Sequential PET-MAD-S 1.6 calculations in UPET 0.3.1 are used to identify, among 9 crystals that contain copper, a crystal with a density of 10.43 g/cm³ within 0.20 g/cm³. The candidates and their known mean atomic mass:

```
candidate              mean atomic mass (u)
CuPd2Sn (P-6m2)                       98.77
GaCuS2 (P3m1)                         49.35
GaCuTeS (Cc)                          73.23
CuCl (rock salt)                      49.50
GaCuS2 (I-42d)                        49.35
Cs2CuBiCl6 (Fm-3m)                    75.10
InCuAu (half-Heusler)                125.11
GaNi2Cu2Ag3 (Pmmm)                    79.73
CuSbSe2 (Pnma)                        85.81
```

Previous results for crystals that contain copper establish a tendency for the density to be higher where the mean atomic mass is higher. The search makes use of this.

The first candidate, Cs2CuBiCl6, gives a density of 4.32 g/cm³.

The result is too low. Next is a crystal with a higher mean atomic mass: InCuAu, with 125.11 u. It gives 10.30 g/cm³.

As this result lies within tolerance of the target value, this crystal is the one sought.